The question here is which thickness of a film with (010) faces brings the minimum direct gap of Zn2SeS (Cm) to 2.200 eV, within 0.009 eV. We answer it with PBEsol calculations in the unnamed code. Results can be obtained for 3.9, 5.8, 7.8 and 9.7 Å and nothing in between.

A first calculation at 3.9 Å yields 2.634 eV. The opening run sat at one end of the range of settings, and its value was too high. With only one direction left to explore, we move to 5.8 Å, which produces 2.198 eV. With this result inside the tolerance, the search is complete after two runs.